### Searching crystals of space group P4/mmm for a chosen Young's modulus

The task is to find which of 10 crystals of space group P4/mmm has a Young's modulus of 50 GPa, within 10 GPa. The Young's modulus is calculated for one candidate at a time with SevenNet-l3i5 in SevenNet 0.13.0.

We start from the mean nearest-neighbour distance of the candidates, taken from earlier calculations and collected in the table below.

| candidate | mean nearest-neighbour distance (Å) |
|---|---|
| HfTiCN | 2.21 |
| Mg2SnPBr3 | 2.80 |
| Cr2FeRuN | 2.05 |
| Fe3Pt2 | 2.61 |
| Y6SnPb | 3.40 |
| Mg2ZnCdS4 | 2.65 |
| HfNbCN | 2.26 |
| Al4CoRhIr2 | 2.55 |
| Pb2TeS | 3.15 |
| FeCo2Ni | 2.40 |

The search is guided by a trend seen in earlier results for crystals of space group P4/mmm. Those with a larger mean nearest-neighbour distance mostly have a lower Young's modulus.

The first candidate is FeCo2Ni, and its Young's modulus comes out as 334 GPa. The result is above the target. We move to a crystal with a larger mean nearest-neighbour distance, Pb2TeS at 3.15 Å, and obtain 51 GPa. Since this matches 50 GPa within the tolerance, the search ends with this crystal.